### Screening of crystals of space group I422 for a given Young's modulus

The goal is a crystal with a Young's modulus of 29 GPa, within 1 GPa. The candidates are 9 crystals of space group I422. We compute them one after another with MACE-MPA-0 in MACE. For each candidate, the mean nearest-neighbour distance is known from previous calculations. These values are shown below.

```
candidate  mean nearest-neighbour distance (Å)
Zr4CoAu                                 2.7962
Zr4CoCu                                 2.7334
In4CuPd                                 2.8231
In4NiAg                                 2.8441
Zr4CoAg                                 2.7955
AuRhBi4                                 3.0397
In4CuAg                                 2.8779
SrCaO4                                  1.8642
Zr4CoHg                                 2.8142
```

The choice of candidates follows a trend in earlier results for crystals of space group I422. There, a larger mean nearest-neighbour distance mostly comes with a lower Young's modulus.

Zr4CoAg is calculated first. The result is 48 GPa. Since the value is above the target, we try In4CuAg, with a larger mean nearest-neighbour distance of 2.8779 Å. This gives 33 GPa. The result is too high. We therefore pick a crystal with a larger mean nearest-neighbour distance: AuRhBi4, at 3.0397 Å. It gives 29 GPa. With this result inside the tolerance, the search identifies this crystal and stops.